## Searching films that contain germanium for a given ionisation energy

Question: which of 13 films that contain germanium has an ionisation energy of 4.20 eV, within 0.10 eV? Ionisation energy was calculated one candidate at a time with AM05 in SIESTA. The input structures are PBEsol-relaxed. Known band gaps from earlier calculations, per candidate:

| candidate | crystal structure | film | band gap (eV) |
|---|---|---|---|
| Si3Ge2(001) | C2/m | 5.3 Å, H-capped | 2.3 |
| SiGeSn2(11-20) | R3m | 8.5 Å, H-capped | 0.8 |
| MgGeN2(100) | Pna2_1 | 5.5 Å | 1.6 |
| Ge2PNO(010) | Cc | 12.4 Å | 1.4 |
| SiGeAs2O(010) | Cc | 6.3 Å | 0.9 |
| ZrGeSeO3(001) | – | 10 Å, Se at the surface | 0.3 |
| InAgGe2O6(11-20) | R-3 | 5.2 Å | 1.0 |
| Ge3TeSeS(11-20) | P3m1 | 7.9 Å | 0.8 |
| GeSn4Te4Se(11-20) | R3m | 6.5 Å | 0.4 |
| SiGe(10-10) | wurtzite | 16.9 Å, H-capped | 0.7 |
| ZrGeO4(001) | – | 10 Å, O at the surface | 3.7 |
| ZrGeSO3(001) | – | 10 Å, S at the surface | 1.1 |
| GeO2(110) | rutile | 15.7 Å | 1.3 |

For films that contain germanium, previous results show a trend: larger band gap, mostly higher ionisation energy. The choice of candidates follows it.

1. Starting with SiGeSn2(11-20), the ionisation energy comes out as 4.34 eV.
2. Above target, so the next candidate has a smaller band gap: SiGe(10-10) at 0.7 eV. It gives 4.15 eV.

That is close enough to 4.20 eV to be within the tolerance, so this crystal is the one sought.